## Ag (bcc): solving for the strain along [001] under uniaxial stress at a given Fermi velocity

Find the strain along [001] under uniaxial stress for which the Fermi velocity of Ag (bcc) is 13.932 ×10⁵ m/s, to within 0.005 ×10⁵ m/s. The Fermi velocity comes from OFR2 calculations in VASP. The available settings are 0, +1.2, +2.4 and +3.6 %. There are no runs at any other setting.

Starting point: 0 %, which gives 13.824 ×10⁵ m/s.

Too low at an extreme setting means the search can only move one way. The next run uses +1.2 % and returns 13.848 ×10⁵ m/s.

That moved toward the target without reaching it. The next run, further on at +3.6 %, gives 13.931 ×10⁵ m/s.

Inside the tolerance. The search finishes after three runs.

The table lists every run described above, in the order in which they were made.

```
strain (%)  mean Fermi velocity (×10⁵ m/s)
0                                   13.824
1.2                                 13.848
3.6                                 13.931
```